Among 11 crystals of space group P3m1, a crystal with a minimum direct gap of 0.721 eV, within 0.080 eV, was sought. Candidates were calculated one after another with MS2 in GPAW.

Earlier calculations had already given the mean nearest-neighbour distance of every candidate. These values were as follows.

| candidate | mean nearest-neighbour distance (Å) |
|---|---|
| AlSiP | 2.3349 |
| Al2GaSbP2 | 2.4168 |
| Al2AsP | 2.3969 |
| AlIn2AsP2 | 2.4935 |
| Al2GaAs3 | 2.4596 |
| AlCuNF | 1.8437 |
| Pb3TeSeS | 3.0451 |
| Al3As2P | 2.4135 |
| Al2InSb2As | 2.5906 |
| AuSbS2 | 2.4459 |
| Al2GaAsP2 | 2.3897 |

Among crystals of space group P3m1, a larger mean nearest-neighbour distance had mostly gone with a smaller minimum direct gap in earlier results, and the candidates were chosen accordingly. Calculation began with AlSiP, whose minimum direct gap came out at 2.435 eV. The value lay above the target. Pb3TeSeS, with a larger mean nearest-neighbour distance of 3.0451 Å, was calculated next and gave 0.473 eV. The value lay below the target. Al2InSb2As, with a smaller mean nearest-neighbour distance of 2.5906 Å, was calculated next and gave 0.701 eV. This was the crystal that had been looked for, and the search ended.